## Target density for Zn6SeS5 (P-4m2): search over share of S replaced by Te

The share of S replaced by Te is sought at which Zn6SeS5 (P-4m2) has a density of 5.3 g/cm³, to within 0.1 g/cm³. The density is calculated with PET-OMAD-S using UPET 0.3.1. Runs can be performed at 0, 40, 60, 80 and 100 %, and at no other setting.

A first calculation at 0 % gives 4.4 g/cm³.
The first run used the extreme setting at one end of the available range, and its value was already too low. Only settings on one side of it could therefore raise the value, and the next run used 60 %, which gave 5.3 g/cm³.
This meets the target within the tolerance. In total, two runs were needed.